Calculations with PBE0@PBE in GPAW are used to find which of 9 crystals of space group R3m has a minimum direct gap of 2.97 eV, within 0.04 eV. They are made for one candidate at a time. The structures used here are not relaxed with the present method but had been relaxed earlier with rev-vdW-DF2.

The following table lists the known mean atomic mass of every candidate.

```
candidate  mean atomic mass (u)
WO2                       71.95
Ga2PI                     74.33
Ga2PBr                    62.58
WTe2                     146.35
MgPbS2                    73.91
Ga2PCl                    51.47
HfSeS                     96.51
Ga2BiBr                  107.08
MoSe2                     84.63
```

The choice is guided by what earlier results show for crystals of space group R3m: a higher mean atomic mass usually comes with a smaller minimum direct gap.

1. The first candidate is Ga2BiBr, whose minimum direct gap comes out as 1.59 eV.
2. This is too low, so the next candidate should have a lower mean atomic mass: Ga2PCl, with a mean atomic mass of 51.47 u. It gives 3.10 eV.
3. A straight line through the last two points meets the target at a mean atomic mass of about 56.26 u. The nearest candidate left, Ga2PBr with 62.58 u, gives 2.65 eV.

At this point the search ends without a match. The results so far, together with the rule that guided the search, indicate that the crystal we want should have a mean atomic mass between 51.47 u and 62.58 u. None of the untried candidates falls in that range. The closest result came from Ga2PCl, at 3.10 eV.